Biaxial strain in the (001) plane and the in-plane stress of AlGaPN (Pmm2)

Calculations with PBEsol in VASP show at which biaxial strain in the (001) plane the in-plane stress of AlGaPN (Pmm2) comes to 3.338 GPa, within 0.300 GPa. Only the settings -2, -1, +1 and +2 % are available for runs.

First, a run at −2 %. It gives −3.537 GPa. The value so far is too low. It is known that more stretching needs more tensile stress. The next run therefore used −1 % and gave −1.738 GPa. A linear estimate from the last two runs points to about +1.8 %. We run the closest setting, +2 %, and get 3.251 GPa. The result lies within the tolerance. No further runs are needed.